I wanted one of 9 crystals that contain titanium with a formation energy of -2.549 eV/atom, within 0.080 eV/atom. The candidates were calculated one by one with AM05 in SIESTA.

These are the mean nearest-neighbour distance values from earlier calculations, one per candidate:

```
candidate,structure,mean nearest-neighbour distance (Å)
ScTiBi2O6,Amm2,1.9992
TiSnO3,cubic perovskite,2.1186
TiTaZnSi,Fmmm,2.7313
KTiBiO4,P4/nmm,2.1101
TiTaSi,Pnma,2.5641
TiNiSb,half-Heusler,2.5453
KNaTiO3,C2/c,2.0757
Ti2Tl2AsPSe10,Cm,2.4554
BaSrZrTiO6,Pm,2.1511
```

For crystals that contain titanium, earlier results suggest that those with a larger mean nearest-neighbour distance mostly have a higher formation energy too. That helps narrow down which candidate to try. The first calculation is for TiNiSb. It gives -0.453 eV/atom. That's above the target. Next is KNaTiO3, whose mean nearest-neighbour distance is smaller at 2.0757 Å, and it gives -2.534 eV/atom. It's within the tolerance, so this is the one. Total: two runs.